## Which of the crystals of space group P4/mmm has the wanted effective electron mass

Calculations with r2SCAN in GPAW, done one candidate at a time, were used to find which of 10 crystals of space group P4/mmm has an effective electron mass of 0.356 mₑ, within 0.010 mₑ.

For reference, here is the minimum direct gap of every candidate, taken from earlier calculations:

<table>
<tr><th>candidate</th><th>minimum direct gap (eV)</th></tr>
<tr><td>CaMgS2</td><td>3.0</td></tr>
<tr><td>Cs2CdPbBr6</td><td>2.4</td></tr>
<tr><td>Ba4Zr3TiO12</td><td>2.4</td></tr>
<tr><td>Mg2TeS</td><td>1.9</td></tr>
<tr><td>CsCdIBr2</td><td>1.3</td></tr>
<tr><td>CsPbIF2</td><td>2.4</td></tr>
<tr><td>CsPbICl2</td><td>1.8</td></tr>
<tr><td>SrMgBr4</td><td>2.8</td></tr>
<tr><td>CsPbIBr2</td><td>1.7</td></tr>
<tr><td>LaLuAl2O6</td><td>4.2</td></tr>
</table>

The choice is guided by earlier results for crystals of space group P4/mmm, where a larger minimum direct gap mostly came with a larger effective electron mass.

The calculated effective electron mass of CsCdIBr2, the first candidate, is 0.161 mₑ. Too low. Moving to a larger minimum direct gap, I ran Cs2CdPbBr6 (minimum direct gap 2.4 eV) and got 0.323 mₑ. A linear estimate through the last two runs gives about 2.6 eV in minimum direct gap. The closest candidate not yet run is SrMgBr4, at 2.8 eV. It gives 0.350 mₑ. This crystal meets the target within the tolerance. Total: three runs.